Which of 10 crystals of space group R-3 that contain oxygen has a minimum direct gap of 1.997 eV, within 0.060 eV? To answer this, we calculate the minimum direct gap of one candidate after another with vdW-DF-C09 in SIESTA 5.4.2. The formation energy of each candidate is known from earlier calculations and is listed in the following table.

| candidate | formation energy (eV/atom) |
|---|---|
| Ba2TaBiO6 | -2.9522 |
| Li2TaNbO6 | -2.8779 |
| Li2NbSbO6 | -2.2584 |
| Li2TaSbO6 | -2.3345 |
| Li2SbPO6 | -1.8656 |
| Na2NbSbO6 | -2.2490 |
| Ba2LaTaO6 | -3.5244 |
| Ba2BiSbO6 | -2.3405 |
| Li2VSbO6 | -2.0894 |
| Ba2LaSbO6 | -2.9405 |

The choice is guided by a tendency seen in earlier results for crystals of space group R-3 that contain oxygen: a higher formation energy mostly goes with a smaller minimum direct gap.

Starting with Li2TaNbO6, we obtain 2.885 eV. This is too high, so a crystal with a higher formation energy is taken next: Li2VSbO6, with a formation energy of -2.0894 eV/atom. It gives 1.987 eV. This crystal is therefore the one sought, and the search ends here.